Using HSE06 in the unnamed code, we calculate the band gap of 11 films with (11-20) faces one by one until a value of 3.180 eV, within 0.080 eV, is found. As a starting point, earlier calculations supply the mean nearest-neighbour distance of each candidate, summarised below.

```
candidate	crystal structure	film	mean nearest-neighbour distance (Å)
Mg3N2(11-20)	R-3c	5.4 Å	2.0119
Sr2ScBiO6(11-20)	R-3	5.8 Å	2.0781
ZnSe(11-20)	R3m	8.0 Å	2.4052
CaSnO3(11-20)	R-3	8.3 Å	2.0666
ZrZnN2(11-20)	P3m1	8.2 Å	1.9695
MgTe(11-20)	NiAs type	6.3 Å	2.7961
CoAs2O6(11-20)	P-31m	9.6 Å	1.7950
Mg2CdHgTe4(11-20)	P3m1	9.2 Å	2.7578
Zn2Cd3Te3S2(11-20)	R3m	6.4 Å	2.5351
CdCN2(11-20)	R-3m	5.3 Å	1.4672
ZnTe(11-20)	P6_422	5.0 Å	2.5801
```

For films with (11-20) faces, earlier results indicate that the band gap is mostly smaller where the mean nearest-neighbour distance is larger. The choice of candidates follows this trend.

1. Our first calculation is for ZnTe(11-20), and the result is 1.888 eV.
2. This is too low, so the next candidate should have a smaller mean nearest-neighbour distance. We take ZrZnN2(11-20), with a mean nearest-neighbour distance of 1.9695 Å, and obtain 3.208 eV.

This crystal therefore meets the target of 3.180 eV within the tolerance, and the search ends after two runs.